Aim of this series: pick out, from 14 crystals that contain potassium, a crystal with a mean nearest-neighbour distance of 2.90 Å within 0.05 Å, calculating one candidate at a time with PBE in VASP. The table gives the known mean atomic mass of every candidate.

```
candidate          structure  mean atomic mass (u)
KLaAl8                  C2/m                    39
Rb3K3Au2O2             P-4m2                    80
KLiTe2              P6_3/mmc                    75
K4P3Cl3                   Cm                    36
KAgN2O4                   Cm                    30
CsKAgSbCl6             F-43m                    61
KF                 rock salt                    29
K2SnI6                P4/mnc                   106
KLaTi2O6               I-42m                    37
KAlMo2O8               P-3m1                    32
KSrLaTeO6              F-43m                    49
KNbO3       cubic perovskite                    36
KCaF3       cubic perovskite                    27
K3AgSe2O8              P-3m1                    37
```

Earlier results for crystals that contain potassium showed that those with a higher mean atomic mass mostly had a larger mean nearest-neighbour distance. This guided the choice of candidates.

The first crystal calculated was KCaF3, with a result of 2.43 Å. Below target, so the search went to KSrLaTeO6, whose mean atomic mass of 49 u is higher. Result: 2.18 Å. For KSrLaTeO6, the result moved away from the target, against the expected trend. The mean atomic mass alone did not settle it. The search was continued. To bring the value up toward the target, a higher mean atomic mass was tried: Rb3K3Au2O2, at 80 u, which gave 2.94 Å. That matched the target of 2.90 Å within the tolerance, and the search among crystals stopped here.